The question here is at which pressure the density of TaNbP2 (P-6m2) reaches 9.10 g/cm³, within 0.03 g/cm³. I answer it with calculations using r2SCAN in the unnamed code. The setup allows runs at 0, 4, 8 and 16 GPa, with no settings in between or beyond these.

I start at 0 GPa, which gives 8.77 g/cm³. So far the result is too low. It is known that pressure raises the density. That points to 4 GPa as the next setting, and it gives 8.94 g/cm³. A straight line through the last two runs reaches the target at about 7.8 GPa. The nearest available setting is 8 GPa, which gives 9.10 g/cm³. With this result inside the tolerance, the search is complete after three runs.